Target: a band gap of 0.35 eV (within 0.04 eV) among 9 sheets that contain zirconium. Candidates are calculated one at a time with PBE+D3(BJ) using VASP 6.6.1. Earlier calculations give the mean nearest-neighbour distance of each candidate, listed below.

| candidate | form | mean nearest-neighbour distance (Å) |
|---|---|---|
| Zr2BrN2Cl | 3 layers | 2.3632 |
| ZrSnTe2Se2 | 2 layers | 2.7796 |
| ZrHfS4 | single layer | 2.5441 |
| ZrTe5 | single layer | 2.9000 |
| ZrVSe2S2 | 2 layers | 2.4593 |
| Zr2Se3S | 2 layers | 2.6199 |
| ZrHf4Se10 | 2 layers | 2.6694 |
| ZrPtSn2Se8 | single layer | 2.6097 |
| ZrSe2 | 4 layers | 2.6875 |

Within sheets that contain zirconium, earlier data link a larger mean nearest-neighbour distance with a smaller band gap in most cases. This guides the choice, and the rule is not applied beyond sheets that contain zirconium. ZrSnTe2Se2 comes first and gives 0.00 eV. Too low: the search moves to a smaller mean nearest-neighbour distance, choosing ZrHf4Se10 (2.6694 Å). The result is 0.37 eV. This crystal is the one sought, and the search ends after two runs.